Which thickness of a film with (111) faces gives SrH2 (fluorite) the wanted electron affinity

Finding the thickness of a film with (111) faces at which the electron affinity of SrH2 (fluorite) is 2.398 eV, within 0.030 eV, took several PBEsol calculations in SIESTA, which I describe below. Before these calculations, the structures were relaxed with PBE. I should add that I can only run the calculations at 6.8, 10.2, 13.5 and 16.9 Å and at nothing in between.

To begin with I tried 16.9 Å, which gave 2.687 eV.
With the first run at the very end of the range and its value too high, there was just one direction left to go. 10.2 Å came next and gave 2.409 eV.
Since this lies within the tolerance, the search was complete after two runs.